The question is which biaxial strain in the (001) plane brings the volume per atom of InAu2PdSn4 (P2/m) to 23.444 Å³, within 0.010 Å³. Each run uses PBEsol in SIESTA. Only the settings -0.75, 0, +0.75 and +1.5 % are available for runs.

The first run, at +1.5 %, gives 23.622 Å³. It is known that stretching a crystal usually gives it more volume. With the current value too high, the next setting is 0 %, giving 23.450 Å³. The result lies within tolerance, and the search is complete after two runs.